Finding a match for a given ionisation energy in films that contain aluminium

This memo tracks a search over 15 films that contain aluminium. Target ionisation energy: 5.724 eV, within 0.080 eV. Runs use PBEsol in GPAW, one crystal at a time.

The table lists the band gap for each candidate, from earlier calculations.

```
candidate	crystal structure	film	band gap (eV)
AlInTeC(11-20)	R3m	5.8 Å	0.358
AlInAs2(11-20)	P3m1	12.4 Å	1.063
LiAlBr4(100)	Cmmm	8.4 Å	1.467
Al2GaAs3(010)	Imm2	18.1 Å	0.860
ScAlO3(100)	C2/m	6.2 Å	4.476
Al3Cu2AgO6(100)	C2/m	12.9 Å	0.493
YAlO3(11-20)	R-3c	10.5 Å	4.120
Ga3AlAs4(11-20)	P3m1	8.0 Å	1.378
TaAlO4(001)	P2/c	7.3 Å	2.975
AlInP2(010)	Pmc2_1	20.8 Å	1.340
Y2ScAlO6(11-20)	P-6m2	3.5 Å	3.611
GaAlN2(11-20)	R3m	7.8 Å	1.951
AlIn4SbP4(100)	I-4	9.3 Å	0.881
AlGaInAs3(110)	C222_1	16.5 Å	0.368
Al2BiAs(11-20)	R3m	4.2 Å	1.495
```

For films that contain aluminium, earlier results show a trend: those with a larger band gap mostly have a higher ionisation energy. The search uses this. Start: Y2ScAlO6(11-20), with an ionisation energy of 5.925 eV. The result is above target. We move to a smaller band gap and pick TaAlO4(001) (2.975 eV). Result: 6.676 eV. The result for TaAlO4(001) moved away from the target, against the rule of thumb. The band gap does not decide alone. The search continues. With the result above the target, AlInAs2(11-20) is calculated next, as its band gap of 1.063 eV is smaller. This yields 5.099 eV. Linear estimate from the last two results: band gap near 1.821 eV. Closest remaining candidate: GaAlN2(11-20), at 1.951 eV. Result: 5.693 eV. The target was 5.724 eV. This crystal meets it, so the search stops.